### SiCO4 (P2_1): adjusting biaxial strain in the (001) plane to reach a prescribed minimum direct gap

Calculations with WC, performed in SIESTA, are used to determine the biaxial strain in the (001) plane at which the minimum direct gap of SiCO4 (P2_1) equals 6.438 eV to within 0.010 eV. All structures were first relaxed using PBEsol, and the present calculations were performed on these relaxed structures. Calculations are available only at the following settings: -2.4, -1.2, 0, +1.2 and +2.4 %.

A first calculation is made at 0 % and returns 6.366 eV. This is below the target, and a single run does not show in which direction to move. A second run is therefore made at -2.4 %, giving 6.466 eV.

A straight line through the last two results reaches the target at about -1.7 %. The nearest available setting, -1.2 %, gives 6.440 eV. The result lies within the tolerance, so the search is concluded.